For AlGa2Sb2As (P3m1), the aim is to find the biaxial strain in the (0001) plane at which the mean nearest-neighbour distance comes to 2.565 Å within 0.001 Å. Calculations with r2SCAN, carried out in the unnamed plane-wave code, settle the matter. It should be kept in mind that the available settings are restricted to 0, +0.5, +1 and +1.5 %, and no calculation can be performed between or beyond them.

The search opens with a run at 0 %, which gives 2.559 Å. It is known that stretching a crystal usually moves its atoms apart. With the current value too low, this fixes the side on which the search must continue, and the run with +0.5 % returned 2.565 Å. The value is within the tolerance, so the search stops at this point.